At which strain along [1-100] under uniaxial stress does the volume per atom of CrMoN2 (P-3m1) reach 9.336 Å³, within 0.006 Å³? This is answered with PET-OMat-S calculations in UPET 0.3.1. The available settings are limited to 0, +0.75, +1.5 and +2.25 %.

At 0 % the result is 9.252 Å³. The value is too low. Since stretching a crystal usually gives it more volume, the next setting is +1.5 %, which gives 9.337 Å³. This is within tolerance. The search ends. The interpolated setting for exactly 9.336 Å³ is about +1.482 %.